Matching a target band gap across crystals that contain aluminium

We search 15 crystals that contain aluminium for one with a band gap of 1.373 eV, within 0.200 eV, and calculate each candidate in turn with PBEsol+D3 in GPAW 26.7.0. We take the structures from an earlier relaxation with PBEsol.

Below, each candidate comes with its known mean atomic mass.

| candidate | structure | mean atomic mass (u) |
|---|---|---|
| Al4As3P | Amm2 | 45.5 |
| Al3GaBi2SbP | Cm | 90.2 |
| ZnAlGaSe4 | I-4 | 68.3 |
| AlIn5N6 | Cm | 57.1 |
| Al2Te3 | I4_1md | 87.4 |
| Al3GaO6 | R3 | 24.7 |
| AlIn | R-3m | 70.9 |
| AlGaAsN | P3m1 | 46.4 |
| Al2SbAs | P-4m2 | 62.7 |
| AlB3Sb4 | P-43m | 68.3 |
| AlGa5P5N | Cm | 45.4 |
| AlGa5N6 | Cm | 38.3 |
| AlGa3Bi2SbP | Cm | 100.9 |
| MgZnAl4O8 | F-43m | 23.3 |
| Al2AsP | R3m | 40.0 |

Among crystals that contain aluminium, a higher mean atomic mass mostly goes with a smaller band gap, according to earlier results. This guides which candidate we try. For AlB3Sb4, the first candidate, we get 0.000 eV. The result is too low. Next comes AlGaAsN, whose mean atomic mass is lower at 46.4 u, and it yields 0.000 eV. The value falls short, and Al3GaO6 (mean atomic mass 24.7 u, which is lower) comes next, giving 4.777 eV. A straight line through the last two results puts the target at a mean atomic mass of about 40.2 u. Of the crystals left, Al2AsP comes nearest, with 40.0 u. It gives 1.249 eV. So this crystal is the one we look for, found after four runs.